### Finding the biaxial strain in the (001) plane that gives ZrO2 (P4_2/mnm) a target volume per atom

We want to find the biaxial strain in the (001) plane that brings the volume per atom of ZrO2 (P4_2/mnm) to 12.62 Å³, give or take 0.02 Å³, using PBEsol in VASP 6.6.1. Runs can be done at -2.25, -1.5, -0.75 and 0 %, but not at any setting in between or beyond.

A first calculation at 0 % yields 12.73 Å³.

Physics helps here: stretching a crystal usually gives it more volume. As the current value is too high, we move to −1.5 %. The result is 12.48 Å³.

A linear estimate from the last two runs points to about −0.66 %. We use −0.75 %, the nearest setting we can run, and obtain 12.61 Å³.

That meets the target of 12.62 Å³. The search is complete after three runs.